Which biaxial strain in the (110) plane gives LaCuSeO (P4/nmm) a band gap of 1.340 eV? The tolerance is 0.010 eV. Runs with PBE in CP2K settle this. Each run must use one of the settings -2, -1, 0, +1 and +2 %.

The search starts at −2 %. The value there is 1.547 eV. The opening run used the extreme setting at one end. Its value lay above the target. The remaining candidates all lie on one side of it. Of these, −1 % comes next. It yields 1.493 eV. By a linear estimate, the target lies near +1.8 %. The next run uses +2 %, which is nearest. It gives 1.318 eV. Between −1 % and +2 % the value passes the target. The setting +1 % is tried next. It yields 1.376 eV. Between +1 % and +2 % there is no further setting. Their results enclose the target of 1.340 eV. Each misses the tolerance. The best available result is 1.318 eV, from +2 %. Interpolating linearly gives about +1.6 % for the target.